# Finding the strain along [100] under uniaxial stress that gives HfSnO4 (Cmmm) a chosen density

At which strain along [100] under uniaxial stress does the density of HfSnO4 (Cmmm) reach 8.058 g/cm³, to within 0.008 g/cm³? Calculations with PET-MAD-S 1.6 in UPET are used to find out. Runs are possible at 0, +1, +2 and +3 % and at no other settings.

The first run, at 0 %, gives 8.111 g/cm³. The value so far is too high. Since stretching a crystal usually lowers its density, the next setting to try is +1 %, which gives 8.058 g/cm³. This is within the tolerance of the target, and the search is complete.